I am looking for a crystal among 9 cadmium-doped crystals whose substitution energy is 1.1 eV, within 0.2 eV. Each candidate is calculated in turn with r2SCAN in the unnamed code. Below, the candidates are listed with their distance to the site's neighbours, taken from earlier calculations.

| candidate | crystal structure | defect | mean distance to neighbours (Å) |
|---|---|---|---|
| Mg6AlSn | P-6m2 | Cd-doped, cell of 24 atoms | 3.1129 |
| GaInHgTe4 | I-4 | Cd-doped, cell of 35 atoms | 2.8269 |
| Pt2Bi3Sb | R-3 | Cd-doped, cell of 24 atoms | 2.8812 |
| PtSi | Pnma | Cd-doped, cell of 32 atoms | 2.7560 |
| AlGa2SbAs2 | P3m1 | Cd-doped, cell of 24 atoms | 2.6403 |
| PbTiO3 | P4mm | Cd-doped, cell of 40 atoms | 2.2134 |
| LaGaO3 | R-3c | Cd-doped, cell of 30 atoms | 2.1547 |
| GaInCuAgSe4 | I-4 | Cd-doped, cell of 32 atoms | 2.6541 |
| MgCu2GeTe4 | I-42m | Cd-doped, cell of 32 atoms | 2.8098 |

For cadmium-doped crystals, earlier results suggest that a larger distance to the site's neighbours mostly goes with a lower substitution energy, and the choice of candidates follows this.

I start with Cd-doped LaGaO3, which gives 4.7 eV. The result is above the target. I turn to a crystal with a larger distance to the site's neighbours, Cd-doped AlGa2SbAs2 (2.6403 Å), which gives 0.9 eV. So this is the crystal that fits the target of 1.1 eV. The search ends after two runs.